Which biaxial strain in the (001) plane gives Be2SiSnP4 (I-4) a density of 3.23 g/cm³, within 0.01 g/cm³? We find out by calculation with optB86b-vdW in VASP. Runs are available only at 0, +1, +2 and +3 %.

First run: at 0 %, the result is 3.28 g/cm³.

So far the value is too high. We know that stretching a crystal usually lowers its density. The search therefore moves to +1 %. The result is 3.24 g/cm³. The result is close enough to 3.23 g/cm³. The search is complete after two runs.